Screening crystals that contain phosphorus by maximum atomic spin moment

We want a crystal with a maximum atomic spin moment of 7.02 μB, within 0.20 μB, from a list of 11 crystals that contain phosphorus. Method: PBE+U, program: VASP 6.6.1, one candidate per run. The table below gives the volume per atom of each candidate, taken from earlier calculations.

| candidate | structure | volume per atom (Å³) |
|---|---|---|
| EuCo8P5 | Pmmn | 12.3 |
| KEu2GaP2 | Ibam | 27.2 |
| K2CoP2O7 | P-42_1m | 15.4 |
| EuGe2SnP3 | Pmc2_1 | 23.8 |
| Eu3AlP3 | Cmce | 26.1 |
| VCr2P2O8 | P2_1/c | 12.5 |
| Sr3Eu2Mg2P6 | Pbam | 26.2 |
| EuIr9P5 | P6_3/mmc | 16.6 |
| CaV2P2O10 | Fdd2 | 11.5 |
| Gd3Al2Sb3P6 | I-43m | 26.5 |
| NiHgP2O7 | C2/c | 14.0 |

The choice is guided by earlier results for crystals that contain phosphorus, where a larger volume per atom mostly came with a larger maximum atomic spin moment.

1. Run 1 is CaV2P2O10, and the maximum atomic spin moment comes out as 1.09 μB.
2. That falls short. Trying a larger volume per atom with Gd3Al2Sb3P6 (26.5 Å³) gives 7.05 μB.

So this crystal is the one the search was after. Done after two runs.